**Which of the crystals of three elements has the wanted density**

The task is to find, among 10 crystals of three elements, one with a density of 6.777 g/cm³ ± 0.200 g/cm³. Candidates are calculated one by one with r2SCAN+D3(BJ) in the unnamed plane-wave code. Known beforehand is the mean atomic mass of every candidate:

| candidate | structure | mean atomic mass (u) |
|---|---|---|
| BiSbTe3 | P2/m | 142.71 |
| Zn2SeS | P3m1 | 60.45 |
| YOs4Sb12 | Im-3 | 135.94 |
| ReW3S8 | Pmm2 | 82.85 |
| Hf3SeS5 | Cm | 86.08 |
| Ga2SeS4 | C2/m | 49.52 |
| YGa3O6 | R3 | 39.41 |
| LiBiO2 | P-6m2 | 61.98 |
| VMo3S8 | Pm | 49.61 |
| CuH6C2 | P2_1/c | 10.40 |

In crystals of three elements, mean atomic mass and density mostly rise together, according to earlier results. So a higher mean atomic mass points to a higher density. This guides the choice. The first candidate is YGa3O6. Its density comes out at 6.210 g/cm³. The value is too low. So the next pick is VMo3S8, whose mean atomic mass is higher, at 49.61 u. It gives 4.639 g/cm³. The result for VMo3S8 moved away from the target, against the rule of thumb. So the mean atomic mass is not all that counts. The search goes on. With the value below the target, we moved to ReW3S8, whose mean atomic mass of 82.85 u is higher, and found 7.681 g/cm³. By a straight line through the last two results, the target lies near a mean atomic mass of 72.97 u. LiBiO2 comes closest among the rest (61.98 u) and gives 6.719 g/cm³. Its value meets the target of 6.777 g/cm³. This is the crystal that was looked for.